Which of the crystals of three elements has the wanted Young's modulus

There are 12 crystals of three elements to choose from. We want one whose Young's modulus is 181 GPa, within 6 GPa, and we calculate one candidate at a time with MACE-MPA-0 in MACE.

We start from values found in earlier calculations. The following table gives the volume per atom for each candidate.

```
candidate	structure	volume per atom (Å³)
Ga2SiS	I-42d	21.9
MnCdO2	R3m	15.6
MgZn5Se6	P3m1	24.3
In2SbP	P3m1	31.2
Ti2NiS4	C2/m	16.2
In2Ni2Au	P3m1	17.5
TiPdSi	P-62m	14.9
Al3GaS6	R3	17.9
Al3Co2Ir	P-3m1	12.4
InCuSe2	Amm2	25.4
AgSnBi	R-3m	30.2
Ba2SrSi6	C2/m	24.8
```

We can make use of earlier results for crystals of three elements. In those, the volume per atom and the Young's modulus mostly move in opposite directions, so a larger volume per atom points to a lower Young's modulus.

First in line is In2SbP. The calculated Young's modulus is 52 GPa.

The value is below the target. We therefore choose Al3GaS6, which has a smaller volume per atom of 17.9 Å³, and obtain 104 GPa.

We are below the target, so the next crystal should have a smaller volume per atom. Al3Co2Ir fits, with 12.4 Å³, and gives 273 GPa.

Following the straight line through the last two results leads to a volume per atom near 15.4 Å³. The best match left is MnCdO2, at 15.6 Å³. Its value is 50 GPa.

A straight line through the last two results puts the target at a volume per atom of about 13.7 Å³. Of the crystals left, TiPdSi comes nearest, with 14.9 Å³. It gives 179 GPa.

The result lies within the tolerance, so we have found the crystal we wanted after five runs.